Using vdW-DF-C09 in SIESTA, I searched for the biaxial strain in the (001) plane that brings the minimum optical phonon frequency of Na4AsBr (I4/mmm) to 35.6 cm⁻¹, within 0.9 cm⁻¹. The available settings are -3, -2, -1 and 0 %. No runs are possible between or beyond these values.

The search began at 0 %, with a result of 53.0 cm⁻¹. Starting from the extreme setting gave a result above the target, so there was only one direction left to go. I moved to -2 %, and the result was 40.8 cm⁻¹. Following a straight line through the last two runs leads to about -2.9 %. The nearest available setting, -3 %, gave 35.6 cm⁻¹. Since this lies within the tolerance, no further runs were needed. The search took three runs in total.